Which of the crystals that contain tin has the wanted bulk modulus

The target is a bulk modulus of 54.27 GPa, within 5.00 GPa. There are 8 crystals that contain tin to choose from. Each is calculated in turn with SevenNet-0 in SevenNet. Earlier calculations report the mean nearest-neighbour distance for all candidates. The values are collected in the following table.

| candidate | structure | mean nearest-neighbour distance (Å) |
|---|---|---|
| Si3Ge3Sn2 | Pm | 2.48 |
| BaZr2SnO6 | Pmm2 | 2.17 |
| MgSn3 | Cmmm | 3.30 |
| CoNiSn2 | Pmma | 2.59 |
| NaAgSn | P6_3/mmc | 2.96 |
| HfSnO3 | cubic perovskite | 2.24 |
| Hf2Sn2SeS7 | Cm | 2.57 |
| Ti2SiSnO8 | Pmmm | 1.92 |

Earlier results for crystals that contain tin show a trend. Those with a larger mean nearest-neighbour distance mostly have a lower bulk modulus. We use this to guide the choice.

The first candidate is BaZr2SnO6. Its bulk modulus comes out at 112.62 GPa. The result is above the target. The next choice is Hf2Sn2SeS7, with a larger mean nearest-neighbour distance of 2.57 Å. It gives 34.53 GPa. A linear estimate from the last two results gives a mean nearest-neighbour distance of about 2.47 Å. The closest remaining candidate is Si3Ge3Sn2, at 2.48 Å. It gives 56.38 GPa. The value fits the target within the tolerance. The search ends after three runs.